Among 15 crystals that contain tungsten, one with a minimum direct gap of 2.615 eV, within 0.050 eV, is sought. Each candidate gets its own r2SCAN calculation in VASP. Geometries come from an earlier relaxation with rev-vdW-DF2.

The table gives the mean atomic mass of each candidate, known in advance.

| candidate | mean atomic mass (u) |
|---|---|
| W4Te7Se (P3m1) | 142.3 |
| WMo3Te5S3 (Pm) | 100.5 |
| WMoO6 (Amm2) | 47.0 |
| WMoO6 (Pm) | 47.0 |
| WTeSe (P-6m2) | 130.1 |
| WMoTe4 (Cm) | 131.7 |
| WMoS4 (P-6m2) | 68.0 |
| WMoTe4 (Pmmn) | 131.7 |
| W3SnSeS7 (P3m1) | 81.1 |
| W2TeSe3 (P3m1) | 122.0 |
| WS2 (P6_3/mmc) | 82.7 |
| WMoTe3S (P3m1) | 115.8 |
| WMo3Te8 (P-6m2) | 124.4 |
| W2Mo2Te7S (Pm) | 123.7 |
| WTeS (P6_3mc) | 114.5 |

For crystals that contain tungsten, earlier calculations found a smaller minimum direct gap mostly where the mean atomic mass is higher. The next candidate is picked on that basis.

W3SnSeS7 is calculated first and gives 1.029 eV. Since the value is too low, WMoO6 (Pm) is tried next for its lower mean atomic mass of 47.0 u. It gives 2.622 eV. The search ends here, with this crystal as the answer.